## Which of the crystals of space group F-43m that contain silver meets a target density of states near the Fermi level

Target: a density of states near the Fermi level of 0.41 states/eV per atom, within 0.01 states/eV per atom. Candidates: 9 crystals of space group F-43m that contain silver. Method: PBEsol in SIESTA, one calculation per candidate. The table below shows each candidate's volume per atom, as found in earlier calculations.

\begin{tabular}{lr}
\hline
candidate & volume per atom (Å³) \\
\hline
AlNiCuAg & 13.075 \\
NiCuAgBi & 16.586 \\
Li2AgPb & 18.315 \\
Ag2AuSn & 18.639 \\
InCuAgAu & 16.486 \\
Li2AgBi & 19.341 \\
Li2AgGe & 14.913 \\
Li2AgSn & 17.101 \\
ScAlCdAg & 18.382 \\
\hline
\end{tabular}

In earlier results for crystals of space group F-43m that contain silver, a lower density of states near the Fermi level mostly came with a larger volume per atom, so the volume per atom serves as a guide. The search opens with Li2AgBi, and the result is 0.07 states/eV per atom. The result is below the target. Moving to a smaller volume per atom, we try AlNiCuAg (13.075 Å³), which gives 0.41 states/eV per atom. That is a match, which ends the search after two runs.